For MgZnO2 (Pm), the share of Mg replaced by Cd is varied until the volume per atom is 11.68 Å³ within 0.10 Å³. All runs use MACE-MPA-0 in MACE. The available settings are limited to 0, 33.3, 66.7 and 100 %.

At 0 % the result is 9.92 Å³. Run one, at the limit of the range, gave too low a value, which leaves the settings on one side. Of these, 66.7 % is next and yields 11.61 Å³. This meets the target within the tolerance. The search ends after two runs.